**Screening crystals of three elements for a target lattice thermal conductivity at 300 K**

Which of 11 crystals of three elements has a lattice thermal conductivity at 300 K of 12.9 W/(m K), within 0.9 W/(m K)? I calculate the lattice thermal conductivity at 300 K candidate by candidate with PBEsol in VASP 6.6.1.

For each candidate the transverse speed of sound is available from earlier calculations and is listed here.

```
candidate         transverse speed of sound (km/s)
Sr2PBr (R-3m)                                  2.3
MgSiO3 (R-3)                                   5.8
SiGeO4 (I-4)                                   2.8
Mg3ZnO4 (Cmmm)                                 4.9
GaAl3As4 (R3m)                                 3.1
MgZnSe2 (P6_3mc)                               2.2
Mg3BN3 (P4/mmm)                                4.3
LiBeP (P4/nmm)                                 4.7
GaAlN2 (P4/mmm)                                5.6
Zn2TeSe (P-4m2)                                2.1
CsLaSe2 (R-3m)                                 1.9
```

Among crystals of three elements, a higher transverse speed of sound has mostly gone with a higher lattice thermal conductivity at 300 K in earlier results. I let this guide my choice. I begin with Sr2PBr and obtain a lattice thermal conductivity at 300 K of 1.9 W/(m K). The last value is too low. I continue with Mg3BN3, whose transverse speed of sound of 4.3 km/s is higher, and get 15.6 W/(m K). Too high. The next candidate has a lower transverse speed of sound: GaAl3As4 (3.1 km/s). The result is 36.7 W/(m K). The result for GaAl3As4 moved away from the target, against the rule of thumb. The transverse speed of sound is clearly not all that counts. I continue the search. Since the result exceeds the target, I choose SiGeO4, with a lower transverse speed of sound of 2.8 km/s. It yields 12.4 W/(m K). This is the crystal sought. The search is complete.